## Dependence of the density of Cd4HgTe5 (I-4) on biaxial strain in the (001) plane

This section determines, by PET-OMAD-S+D3(BJ) calculations in UPET, the biaxial strain in the (001) plane that brings the density of Cd4HgTe5 (I-4) to 6.416 g/cm³ within 0.004 g/cm³. The set of permitted settings is restricted to -1, 0, +1 and +2 %.

Starting at 0 %, the result is 6.474 g/cm³. Present result: too high. Relevant relation: stretching a crystal usually lowers its density. Next setting: +1 %. Result at +1 %: 6.445 g/cm³.

The linear estimate based on the last two runs is +2.0 %. At +2 %, the nearest setting available, the result is 6.419 g/cm³. With this result the target of 6.416 g/cm³ is reached within the tolerance, and the search stops.